For Ta2NbV3N6 (P-6), the mean nearest-neighbour distance depends on the biaxial strain in the (0001) plane. This search finds the biaxial strain in the (0001) plane that gives a mean nearest-neighbour distance of 2.0209 Å, within 0.0020 Å. The calculations are done with r2SCAN in VASP. Runs are possible only at the following settings: 0, +1, +2 and +3 %.

A first calculation is made at 0 %. It returns 1.9806 Å.

The value so far is too low. Since stretching a crystal usually moves its atoms apart, the next setting is taken from the side this points to. That setting is +1 %. It gives 1.9938 Å.

A straight line through the last two runs reaches the target at about +3.1 %. The nearest available setting is +3 %. The run at +3 % gives 2.0221 Å.

The result is close enough to the target. The search finishes after three runs.